### A search among films that contain aluminium for a given ionisation energy

The search covers 10 films that contain aluminium, with a target ionisation energy of 5.5 eV and a tolerance of 0.1 eV. The ionisation energy of one candidate at a time is calculated with optB88-vdW in CP2K 2026.2. The geometries used here had been relaxed with PBEsol.

The band gap of each candidate is known from earlier calculations and is listed below.

| candidate | crystal structure | film | band gap (eV) |
|---|---|---|---|
| Al2SbAs(11-20) | R3m | 12.6 Å | 0.8 |
| TaAlTeO3(001) | – | 10 Å, Te at the surface | 0.2 |
| TaAlO4(001) | – | 10 Å, O at the surface | 3.1 |
| AlBN2(010) | Cm | 5.4 Å | 2.1 |
| Sc2Al3B5N10(11-20) | – | 7 Å, Sc at the surface | 1.9 |
| Al2Si2O7(001) | C2/c | 4.4 Å | 3.8 |
| TaAlSeO3(001) | – | 10 Å, Se at the surface | 1.2 |
| AlTlAsP(11-20) | P3m1 | 8.2 Å | 1.2 |
| Al3Ga2B5N10(11-20) | – | 7 Å, Ga at the surface | 2.0 |
| SrAlGeH(11-20) | P3m1 | 8.5 Å | 0.6 |

The choice of candidates follows a trend seen in earlier results for films that contain aluminium, where a larger band gap mostly goes with a higher ionisation energy.

1. Candidate 1 is Sc2Al3B5N10(11-20), and the result is 3.6 eV.
2. With the result too low, the search turns to a larger band gap. Al2Si2O7(001), with 3.8 eV, gives 6.5 eV.
3. A straight line through the last two results puts the target at a band gap of about 3.1 eV. Of the remaining candidates, TaAlO4(001) comes nearest (3.1 eV) and gives 7.1 eV.
4. Contrary to expectation, TaAlO4(001) gave a result further from the target, so the band gap is not the sole determinant. The search proceeds. With the result too high, the search turns to a smaller band gap. Al3Ga2B5N10(11-20), with 2.0 eV, gives 5.5 eV.

This lies inside the tolerance, which identifies this crystal as the one sought.